Tuning the density of ZrTi2V2N5 (Immm) by biaxial strain in the (001) plane

The question for ZrTi2V2N5 (Immm) is which biaxial strain in the (001) plane puts its density at 6.151 g/cm³, allowing 0.005 g/cm³ either way. We find out with SevenNet-l3i5 calculations in SevenNet 0.13.0. Only the settings -0.5, 0, +0.5 and +1 % were available for the calculations.

Our first run is at +0.5 %, and it comes out at 6.120 g/cm³. The value so far is too low. Since stretching a crystal usually lowers its density, the next setting should lie on the side that corrects this, so we try 0 %, which gives 6.152 g/cm³. The result is within the tolerance, so the search is complete after two runs in total.